**Reaching a target lattice parameter b in HfS2 (single layer) by adjusting the share of S replaced by Se**

We seek the share of S replaced by Se at which HfS2 (single layer) has a lattice parameter b of 6.5223 Å, to within 0.0100 Å. The answer comes from PBE calculations run in GPAW 26.7.0. Calculations are available only at 0, 25, 50, 75 and 100 %.

The first setting tried is 75 %. It gives 6.4676 Å. The target lies above this value. A second run at 25 % is needed to see which way the value moves. It returns 6.3653 Å.

The last change took the value further from the target. The setting is moved to the other side, to 100 %. The result is 6.5232 Å. With this value the target is reached within the tolerance. The search is complete. The exact target of 6.5223 Å would correspond to about 99.6 %, by interpolation between the runs.

The complete sequence of runs is given in the table that follows.

```
share replaced (%)   b (Å)
75                  6.4676
25                  6.3653
100                 6.5232
```